For SrHfO3 (Pnma), the share of Hf replaced by Nb is sought at which the lattice parameter a equals 5.765 Å to within 0.005 Å. The lattice parameter a is calculated with PBEsol using VASP 6.6.1. It should be recorded that runs were possible at 0, 25, 50, 75 and 100 % and at no other settings.

Starting at 100 %, the calculation yielded 5.667 Å. Since the first run already sat at the end of the range and fell short of the target, the only settings left to test are on the opposite side. Setting 75 % was taken next and gave 5.669 Å. Since the last step did not go far enough, 25 % was tried next. The result was 5.740 Å. The last two results, joined by a straight line, indicate roughly 7 %. At 0 %, the closest setting, the result was 5.766 Å. The result agrees with the target of 5.765 Å within the tolerance, so no further runs are needed. The search took four runs.